Screening crystals of two elements by mean nearest-neighbour distance

Which of these 11 crystals of two elements reaches a mean nearest-neighbour distance of 2.7294 Å, within 0.0400 Å? We find out by running r2SCAN+SOC in the unnamed plane-wave code on one candidate after another. For each candidate we already know the mean atomic mass, shown in the table below.

```
candidate         mean atomic mass (u)
Cu7Ge (Fm-3m)                    64.68
In3Ir2 (P-3m1)                  145.78
MoO3 (ReO3 type)                 35.99
LaRu2 (P6/mmm)                  113.68
TaNb (R-3m)                     136.93
Au3Pt (I4/mmm)                  196.50
SiO2 (Pbca)                      20.03
Pt2Si (P-62m)                   139.41
TaNb5 (F-43m)                   107.58
V3Au (Pm-3n)                     87.45
MgAu3 (P6_3/mmc)                153.80
```

Among crystals of two elements, a higher mean atomic mass mostly goes with a larger mean nearest-neighbour distance, according to earlier results. That helps us pick the next candidate.

Starting with SiO2, we get 1.7541 Å.

The value is too low. Going to a higher mean atomic mass, the next candidate is MgAu3 at 153.80 u, giving 2.8562 Å.

A straight line through the last two results puts the target at a mean atomic mass of about 138.41 u. Of those left, Pt2Si comes nearest (139.41 u), and it gives 2.4074 Å.

Going by a straight line through the last two points, a mean atomic mass of about 149.73 u should hit the target. The nearest candidate left is In3Ir2 (145.78 u), giving 2.7270 Å.

This crystal meets the target, and we stop after four runs.